The biaxial strain in the (010) plane at which the volume per atom of HfSnO4 (P2_1/m) reaches 11.890 Å³, within 0.010 Å³, was determined from PET-OMat-S calculations performed with UPET. The search is limited to the values -1, -0.5, 0, +0.5 and +1 %, at which calculations can be performed.

The first calculation, performed at +1 %, yielded 12.115 Å³. The value obtained so far was too high. Since stretching a crystal usually gives it more volume, the search moved to +0.5 %, which gave 12.042 Å³.

A linear estimate from the previous two runs suggests -0.54 %. Accordingly, -0.5 % was chosen as the nearest available setting, yielding 11.897 Å³. This result agrees with the target within the tolerance, so that no further runs were required.